Which of 14 films with (010) faces has a net spin moment per atom of 1.728 μB, within 0.070 μB? Candidates were calculated one after another with PBEsol in the unnamed code.

Earlier calculations provide the mean nearest-neighbour distance for every candidate, as given below.

| candidate | crystal structure | film | mean nearest-neighbour distance (Å) |
|---|---|---|---|
| TiRuO4(010) | – | 13 Å, O at the surface | 1.90 |
| Fe2Ni(010) | Immm | 6.8 Å | 2.43 |
| FeNiB2(010) | Amm2 | 8.6 Å | 1.92 |
| MnCoP(010) | Pnma | 6.8 Å | 2.22 |
| FeCoNi(010) | Imm2 | 7.0 Å | 2.43 |
| VMn2CrAs4(010) | – | 12 Å, V at the surface | 2.35 |
| Mn2CoNiP2(010) | P2_1/m | 6.8 Å | 2.22 |
| TiVO4(010) | Pc | 9.1 Å | 1.82 |
| Fe5Ni(010) | Cmmm | 5.9 Å | 2.40 |
| CrIn2TeO8(010) | Cmmm | 3.4 Å | 1.98 |
| CoNiRu(010) | P2_1/m | 3.8 Å | 2.36 |
| CoNiB(010) | Ima2 | 7.4 Å | 1.99 |
| Sr3Fe2O5(010) | Immm | 3.8 Å | 2.06 |
| AlFeCo(010) | – | 8 Å, Al at the surface | 2.36 |

For films with (010) faces, earlier results indicate that the net spin moment per atom is mostly larger where the mean nearest-neighbour distance is larger. This served as a guide in the search.

We began with AlFeCo(010), whose net spin moment per atom comes out as 1.163 μB.

Being too low, the value calls for a larger mean nearest-neighbour distance. For FeCoNi(010), with 2.43 Å, the result is 1.698 μB.

No other candidates were needed, because this crystal meets the target of 1.728 μB within the tolerance.